### Tuning the band gap of MgTa2O6 (P4_2/mnm) by pressure

The target is a band gap of 5.556 eV for MgTa2O6 (P4_2/mnm), with a tolerance of 0.010 eV. The pressure is varied between runs, each calculated with GLLB-SC in GPAW 26.7.0. The geometries on which these values rest were obtained by relaxation with PBEsol. At settings other than 0, 4, 8, 12 and 16 GPa, no runs could be done.

The search begins at 0 GPa, where the result is 5.299 eV. The value from the first run is too low, and that run used the extreme setting. Accordingly, the search continues on the one remaining side with 8 GPa, which gives 5.435 eV.

A straight line through the last two runs reaches the target at about 15.1 GPa. The nearest available setting is 16 GPa, which gives 5.549 eV. This result is close enough to the target of 5.556 eV, so the search stops here, after three runs in total.